For HfZn2SnN4 (Pc), the strain along [010] under uniaxial stress is varied until the mean nearest-neighbour distance equals 2.052 Å within 0.001 Å. All runs use PET-MAD-S 1.6 in UPET. No settings other than -0.75, 0, +0.75 and +1.5 % are available for runs.

The first run is made at +0.75 %. Result: 2.049 Å.

So far the result is too low. It is known that stretching a crystal usually moves its atoms apart. The next setting was therefore +1.5 %, which gave 2.052 Å. This is within the tolerance of the target, and the search ends.